The task is to find the biaxial strain in the (100) plane that brings the density of Na3AsS4 (P-42_1c) to 2.445 g/cm³, within 0.008 g/cm³, using PBE in GPAW. Before guessing, remember that the setting can only be -2.4, -1.2, 0, +1.2 and +2.4 %, because those are the runs we are able to do.

The first run, at -2.4 %, gives 2.572 g/cm³.

Here is the reasoning. The value is too high, and stretching a crystal usually lowers its density. Following that, we pick 0 % and get 2.489 g/cm³.

A straight line through the last two runs hits the target at about +1.3 %. The nearest available setting is +1.2 %, and there we get 2.446 g/cm³.

That is within the tolerance, so we stop.